# The biaxial strain in the (0001) plane at which Ca3BBr3N2 (R32) reaches a target volume per atom

At which biaxial strain in the (0001) plane does the volume per atom of Ca3BBr3N2 (R32) come to 25.53 Å³? We accept results within 0.05 Å³. The calculations use PET-MAD-S 1.6 in UPET 0.3.1. The runs are limited to 0, +1, +2 and +3 %.

The first run is at 0 %. It gives 24.87 Å³. It is known that stretching a crystal usually gives it more volume. The current value is too low, so the next setting was +1 %. This run gave 25.20 Å³.

A straight line through the last two runs reaches the target at about +2.0 %. The nearest setting we can use is +2 %. It gives 25.53 Å³. This result is within the tolerance. The search took three runs in total.

Here are all the runs, from first to last.

```
strain (%)  volume per atom (Å³)
0                          24.87
1                          25.20
2                          25.53
```